### Target band gap of Sr2ZrO4 (I4/mmm) by varying the biaxial strain in the (001) plane

Using SIESTA and BLYP, we sought the biaxial strain in the (001) plane at which the band gap of Sr2ZrO4 (I4/mmm) comes to 3.29 eV, with a tolerance of 0.02 eV. The calculations are limited to -4.5, -3, -1.5 and 0 %.

First result: 3.12 eV, at 0 %. Since the first run was already at an end of the range and came out too low, all remaining settings lie on one side. -1.5 % is next and gives 3.28 eV. The target, 3.29 eV, is met within tolerance, and the search ends.